Search for a target longitudinal speed of sound among crystals of two elements

This entry documents a search among 11 crystals of two elements for a longitudinal speed of sound of 5.73 km/s (tolerance 0.10 km/s), evaluating candidates individually with PBEsol in VASP.

The mean atomic mass, known for all candidates, is given in the table below.

\begin{tabular}{lrr}
\hline
candidate & structure & mean atomic mass (u) \\
\hline
LaCu & CsCl type & 101.2 \\
AlSb & NiAs type & 74.4 \\
AuSn & R-3m & 157.8 \\
BaTe3 & P-42\_1m & 130.0 \\
ScTi & Pmma & 46.4 \\
Au3Sn & Cu3Au type & 177.4 \\
Rh7W & Fm-3m & 113.0 \\
GaBi & wurtzite & 139.4 \\
CoCu & P-3m1 & 61.2 \\
ZnTe & P6\_422 & 96.5 \\
ZrW & Cmmm & 137.5 \\
\hline
\end{tabular}

For crystals of two elements, earlier results indicate that mean atomic mass and longitudinal speed of sound mostly move in opposite directions. Candidates with a higher mean atomic mass are therefore expected to have a lower longitudinal speed of sound.

1. BaTe3 is taken first. Its longitudinal speed of sound comes out as 3.04 km/s.
2. Since the result is below target, ScTi is chosen for its lower mean atomic mass of 46.4 u. It gives 5.76 km/s.

This crystal is the one that was sought, and the search ends here.